The task is to find which of 11 crystals that contain cadmium has a maximum zone-centre phonon frequency without LO shift of 355.2 cm⁻¹, within 10.0 cm⁻¹. The maximum zone-centre phonon frequency without LO shift is calculated for one candidate at a time with PET-OMat-S in UPET. Earlier calculations provide the mean nearest-neighbour distance for every candidate, as given in the following table.

```
candidate    structure  mean nearest-neighbour distance (Å)
CdGeP2           I-42d                               2.4178
CdCu3O4             Cm                               1.9859
CdS        zinc blende                               2.5705
MgCd7Se8          P3m1                               2.6695
LiMgCdPd         F-43m                               2.8237
MgCd2Ag        Heusler                               2.9644
CdCuGe2P4          I-4                               2.3466
In4CdP4S           R3m                               2.5562
Ca3Cd            Fm-3m                               3.5072
NbCd2C2           Imm2                               2.2061
Cd5PbS6             Cm                               2.5856
```

In earlier work on crystals that contain cadmium, crystals with a larger mean nearest-neighbour distance have mostly shown a lower maximum zone-centre phonon frequency without LO shift. The next candidate is chosen with this in mind.

1. First, NbCd2C2 was calculated, giving 659.5 cm⁻¹.
2. The result exceeds the target. The next candidate is therefore MgCd2Ag, whose mean nearest-neighbour distance is larger at 2.9644 Å. Its result was 189.7 cm⁻¹.
3. A linear estimate from the last two results placed the target at a mean nearest-neighbour distance of about 2.6973 Å. The nearest candidate left was MgCd7Se8 (2.6695 Å), which gave 281.6 cm⁻¹.
4. The straight line through the two latest results met the target at a mean nearest-neighbour distance of about 2.4333 Å, and CdGeP2, at 2.4178 Å, was the nearest candidate left. It gave 364.0 cm⁻¹.

The result matches the target of 355.2 cm⁻¹, so this is the crystal that was looked for. The search took four runs.